## The density of crystals of space group P4mm that contain germanium: finding a match to a target

One at a time, 13 crystals of space group P4mm that contain germanium are calculated with PBE in VASP 6.6.1 until one has a density of 8.02 g/cm³, within 0.20 g/cm³. The mean atomic mass of each candidate is already known:

| candidate | mean atomic mass (u) |
|---|---|
| Sc2V2SiGe | 48.75 |
| Zr2V2SiGe | 64.17 |
| WMoSi2Ge2 | 80.20 |
| KSrAl7Ge | 38.82 |
| Ni3PtSi2Ge2 | 71.57 |
| CoNiSiGe | 54.59 |
| CoNiSi2Ge2 | 53.18 |
| Ti2V2SiGe | 49.72 |
| CoPdSiGe | 66.52 |
| NiRuSiGe | 65.12 |
| W2Mo2Si7Ge | 69.07 |
| Ba2Pd4Ge3P | 94.92 |
| Hf2V2SiGe | 93.26 |

The choice is guided by earlier results for crystals of space group P4mm that contain germanium: where the mean atomic mass is higher, the density is mostly higher as well.

For CoNiSi2Ge2, the first candidate, the density is 6.21 g/cm³. The value is too low, so W2Mo2Si7Ge is tried next for its higher mean atomic mass of 69.07 u. It gives 8.28 g/cm³. A straight line through the last two results puts the target at a mean atomic mass of about 67.07 u. Of the crystals left, CoPdSiGe comes nearest (66.52 u), and it gives 8.06 g/cm³. This is the crystal that was looked for, and the search ends.